Sought: the pressure that gives Ti2NbW3N6 (P3m1) a density of 11.47 g/cm³ ± 0.02 g/cm³. Method: r2SCAN. Program: VASP 6.6.1. Calculations are available only at 0, 2.5, 5, 7.5 and 10 GPa.

At 0 GPa, the calculation yields 11.31 g/cm³. It is known that pressure raises the density. As the value so far is too low, the search continued with 2.5 GPa. The result was 11.39 g/cm³. The straight line through the previous two results meets the target at roughly 5.0 GPa, so the next run is at 5 GPa, the closest setting available. It gives 11.47 g/cm³. This meets the target within the tolerance. No further runs were made.